Which strain along [0001] under uniaxial stress brings the uniaxial stress of ZrTiGe2 (R-3m) to 0.3 GPa, within 0.1 GPa? Calculations with rev-vdW-DF2, carried out in CP2K 2026.2, settle this. Calculations can be run only at the settings -1.6, -0.8, +0.8 and +1.6 %.

A first calculation at −1.6 % gives −0.6 GPa. At this stage the value is too low. Because more stretching needs more tensile stress, the search moves to −0.8 %. The result is −0.3 GPa. A straight line through the last two runs reaches the target at about +0.80 %. The nearest available setting is +0.8 %, and it gives 0.3 GPa. This meets the target of 0.3 GPa within the tolerance. The search stops after three runs.